This search looks for a crystal among 10 films that contain indium whose surface energy comes to 1.074 J/m², to within 0.060 J/m². Each is calculated in turn with r2SCAN in the unnamed plane-wave code.

Mean nearest-neighbour distance of the candidates, from earlier calculations:

| candidate | crystal structure | film | mean nearest-neighbour distance (Å) |
|---|---|---|---|
| GaIn3Te4(100) | I-42m | 8.3 Å | 2.85 |
| ScInO3(10-11) | R-3 | 13.2 Å | 2.04 |
| InGaZnO4(11-20) | R3m | 8.2 Å | 1.94 |
| Al3In3SbAs3P2(10-10) | P31m | 6.2 Å | 2.44 |
| AlGa2In2P5(010) | Cm | 4.0 Å | 2.33 |
| InCdSbS(11-20) | R3m | 4.4 Å | 2.56 |
| ScIn2Cu3O6(010) | C2/m | 9.8 Å | 1.89 |
| YSc2InN4(100) | I-4m2 | 9.3 Å | 2.22 |
| YScInN3(100) | Imm2 | 5.0 Å | 2.22 |
| In2Ag(100) | I4/mcm | 6.8 Å | 2.89 |

Earlier results for films that contain indium show that a larger mean nearest-neighbour distance mostly comes with a lower surface energy. This guides the choice of candidate.

Starting point ScInO3(10-11), result 1.804 J/m². Result too high. Next candidate Al3In3SbAs3P2(10-10), mean nearest-neighbour distance 2.44 Å, larger than before. Result 0.668 J/m². Straight-line estimate for mean nearest-neighbour distance: 2.30 Å. Of the remaining crystals, AlGa2In2P5(010) (2.33 Å) comes closest. Result 0.654 J/m². AlGa2In2P5(010) moves away from the target despite its mean nearest-neighbour distance. The rule of thumb is only rough. Result too low. Next candidate YSc2InN4(100), mean nearest-neighbour distance 2.22 Å, smaller than before. Result 1.075 J/m². That matches the target of 1.074 J/m², so this crystal is the answer. Search closed after four runs.